# Finding a suitable maximum atomic spin moment among crystals of space group F-43m

Which of 10 crystals of space group F-43m has a maximum atomic spin moment of 3.148 μB, within 0.100 μB? To answer this, we calculate the maximum atomic spin moment with LDA in GPAW, one candidate at a time.

Each candidate's density of states near the Fermi level has been calculated before, and the values are summarised below.

| candidate | DOS within 0.2 eV of the Fermi level (states/eV per atom) |
|---|---|
| MnFeCoSi | 1.0 |
| MnCoRhGe | 0.4 |
| CuAgRhRu | 1.6 |
| FeCoRuSi | 0.6 |
| MnCoIrGe | 0.4 |
| FeCoRhSi | 1.4 |
| TaMnAlRu | 0.9 |
| Fe2CoGe | 0.5 |
| TaMnAlPt | 0.9 |
| FeCoIrSi | 1.3 |

In earlier results for crystals of space group F-43m, the density of states near the Fermi level and the maximum atomic spin moment have mostly moved in opposite directions, so that a higher density of states near the Fermi level usually means a smaller maximum atomic spin moment. We follow this pattern when choosing the next candidate.

First we calculate TaMnAlRu and obtain 0.707 μB. That is too low, so the next candidate should have a lower density of states near the Fermi level: MnCoRhGe, at 0.4 states/eV per atom. It gives 3.148 μB. This matches the target within the tolerance, so this crystal is the one we were looking for.